We look for the strain along [001] under uniaxial stress that brings the transverse strain of TiO2 (I4_1/amd) to -0.307 %, to within 0.060 %, calculating with rigid-ion Morse in LAMMPS 22 Jul 2025. Only the settings -2, -1, +1 and +2 % were available for the calculations.

We start at +2 %, which gives -0.557 %.

The value so far is too low. Since a crystal that is stretched in one direction usually shrinks across it, the next setting should lie on the side that corrects this, so we try -1 %, which gives 0.286 %.

Drawing a straight line through the last two results, we expect the target at about +1.1 %. The nearest setting we can use is +1 %. It gives -0.279 %.

That is close enough to the target of -0.307 %, and the search stops after three runs.

All of the runs described above are gathered in the table that follows, in the order they were made.

| strain (%) | transverse strain (%) |
|---|---|
| 2 | -0.557 |
| -1 | 0.286 |
| 1 | -0.279 |